**Screening crystals that contain aluminium for a target maximum zone-centre phonon frequency without LO shift**

The task is to find, among 9 crystals that contain aluminium, one whose maximum zone-centre phonon frequency without LO shift is 368.80 cm⁻¹ within 10.00 cm⁻¹. Calculations use vdW-DF-cx in SIESTA 5.4.2, one crystal at a time.

Candidates and their mean nearest-neighbour distance, known from earlier calculations:

```
candidate	structure	mean nearest-neighbour distance (Å)
Al3SbAs2	I-4m2	2.53
ZnAl2S4	spinel	2.36
AlCu	P4/mmm	2.61
LiMgAl	half-Heusler	2.76
Al4Ni3	C2/m	2.41
ScAlIn2N4	Cmmm	2.20
AlAgPCl	R3m	2.56
AlCuNCl	R3m	2.03
LiZrAlPd	F-43m	2.74
```

Among crystals that contain aluminium, a larger mean nearest-neighbour distance has mostly gone with a lower maximum zone-centre phonon frequency without LO shift in earlier results, and the choice follows this. AlCu is run first and yields 281.79 cm⁻¹. Below the target. A smaller mean nearest-neighbour distance is tried with Al4Ni3 (2.41 Å), which gives 374.64 cm⁻¹. Target met: Al4Ni3 gives 374.64 cm⁻¹, after two runs.